Adjusting the mean nearest-neighbour distance of HfC (rock salt) by share of Hf replaced by V

The question for HfC (rock salt) is at which share of Hf replaced by V its mean nearest-neighbour distance reaches 2.12 Å, within 0.01 Å. We answer it with PET-OMat-S calculations in UPET. The calculations can only be run at the following settings: 0, 33.3, 66.7 and 100 %.

The search begins at 0 %, where the value is 2.32 Å. Since the first run, made at the end of the range, gave a value that was too high, every setting that could lower it lies on the same side. We take 66.7 % next and find 2.12 Å. The result therefore meets the target of 2.12 Å within the tolerance, and we end the search.